# Which of the crystals that contain nitrogen has the wanted effective hole mass?

I searched 9 crystals that contain nitrogen for one with an effective hole mass of 0.415 mₑ, allowing 0.020 mₑ either way. The effective hole mass of each candidate came from a separate PBE calculation in VASP. The structures were not relaxed with the same method. That step had been done with r2SCAN beforehand.

Previous calculations provide the band gap of all candidates, as follows:

```
candidate      structure  band gap (eV)
ZnSiN2              R-3m            2.3
YScInN3             I4mm            0.7
Zn4SiGeSn2N8          P1            1.3
Lu2Sc2Ga2InN7       Imm2            1.0
Zn2GeSnN4             Pc            0.9
Zn2SiSnN4             Pc            1.6
Al2BN3              P3m1            4.4
Y2Sc2Ga2InN7        Imm2            1.1
AlIn3N4               Pc            0.5
```

A helpful pattern from earlier work on crystals that contain nitrogen is that those with a larger band gap mostly have a larger effective hole mass. We can use that to decide which candidate to try.

I started with Zn2GeSnN4, which gives 0.339 mₑ. This is less than the target, which points toward a larger band gap. Zn4SiGeSn2N8, with 1.3 eV, gives 0.461 mₑ. Drawing a straight line through the last two points, the target should lie near a band gap of 1.1 eV. The closest remaining candidate is Y2Sc2Ga2InN7 at 1.1 eV, which gives 0.441 mₑ. The value is too high. Going to a smaller band gap leads to Lu2Sc2Ga2InN7 at 1.0 eV, which gives 0.422 mₑ. This crystal is the answer, since its result is within the tolerance of the target.